# A search over pressure for a chosen product of resistivity and mean free path of Tl (hcp)

This search concerned the pressure needed for Tl (hcp) to reach a product of resistivity and mean free path of 10.96 ×10⁻¹⁶ Ω m², within 0.08 ×10⁻¹⁶ Ω m². The product of resistivity and mean free path was calculated with PBE, using GPAW 26.7.0. Only the settings 0, 1.5, 3 and 4.5 GPa were available for the runs.

The search began at 3 GPa, which gave 10.34 ×10⁻¹⁶ Ω m². Too low a value had been obtained, and with only one run the direction was unclear. At 4.5 GPa, the second run gave 9.96 ×10⁻¹⁶ Ω m². A linear estimate from the last two runs put the target at about 0.6 GPa, so the next run was made at the nearest available setting, 0 GPa. It gave 11.62 ×10⁻¹⁶ Ω m². A straight line through the last two runs reached the target at about 1.8 GPa. The nearest available setting was 1.5 GPa, which gave 10.98 ×10⁻¹⁶ Ω m². This met the target within the tolerance, which concluded the search.